Out of 10 crystals that contain ruthenium, I want one whose formation energy comes to -0.4489 eV/atom within 0.1000 eV/atom. The calculations use r2SCAN in the unnamed plane-wave code, and I do them for one candidate at a time.

I start from the mean atomic mass, which is available for all candidates:

| candidate | mean atomic mass (u) |
|---|---|
| Ba2NbRuO6 (Fm-3m) | 56.46 |
| Ti5Ru4W (P4/mmm) | 82.75 |
| RuW (Pmma) | 142.45 |
| Ta2RuCN2 (Pm) | 83.83 |
| IrRu3 (Imm2) | 123.86 |
| Ba2NbRuO6 (P4/mmm) | 56.46 |
| CuPtIrRu (P4mm) | 137.98 |
| NiRu3SiGe (Pmn2_1) | 77.10 |
| Ni3Ru5Si2Ge2 (Pm) | 73.57 |
| Zr3V2Ru3Si (P-6) | 78.54 |

I picked the candidate using earlier results for crystals that contain ruthenium, where the formation energy is mostly higher when the mean atomic mass is higher.

First run: Ba2NbRuO6 (Fm-3m), giving -2.6914 eV/atom. Below the target, so next comes IrRu3, whose mean atomic mass is higher at 123.86 u. It gives -0.0467 eV/atom. Since the result is above the target, I picked a crystal with a lower mean atomic mass: Ta2RuCN2, at 83.83 u. It gives -0.3513 eV/atom. This crystal meets the criterion, so I stopped after three runs.